The task is to set the biaxial strain in the (110) plane so that the strain normal to the plane of AlCu (P4/mmm) is −1.2 %, give or take 0.1 %. We use PBEsol calculations in SIESTA. The runs are limited to -2, -1, +1 and +2 %.

We begin with a run at +1 %. It gives −0.6 %. The result was too high, so the setting had to change. From physics, a crystal that is stretched in a plane usually gets thinner across it. This points to +2 %, which gave −1.1 %. This is within the tolerance of the target, so the search ends.